### Search of crystals of space group R-3m for a given transverse speed of sound

Among 14 crystals of space group R-3m, one with a transverse speed of sound of 3.5 km/s, within 0.1 km/s, is sought. Candidates are calculated one at a time with SevenNet-l3i5 in SevenNet.

Earlier calculations provide the volume per atom of every candidate, listed below.

```
candidate,volume per atom (Å³)
CaLi2Mn3O8,11.975
LiAlTe2,24.922
AlIn4N5,12.123
Ti2Co3Ir3,13.364
Co2Cu3,11.511
MnCdO2,12.510
ZrNbO4,11.060
Zr4HfN5,12.165
Ba2CuO2F,22.674
FeCoSi4,12.891
Hf5SiN8,12.447
Mg2Al3GaO8,10.005
Sn2Se3S,27.537
Co3Ru4,12.708
```

In earlier results for crystals of space group R-3m, the transverse speed of sound is mostly lower where the volume per atom is larger. Candidates are chosen accordingly.

The search starts with Ti2Co3Ir3, whose transverse speed of sound comes out as 2.4 km/s. The result is too low, so Mg2Al3GaO8 follows, with a smaller volume per atom of 10.005 Å³. It yields 4.8 km/s. The last two results, joined by a straight line, reach the target at a volume per atom of about 11.824 Å³. Of the remaining crystals, CaLi2Mn3O8 with 11.975 Å³ is closest. It gives 3.5 km/s. This crystal meets the target 3.5 km/s within the tolerance and ends the search after three runs.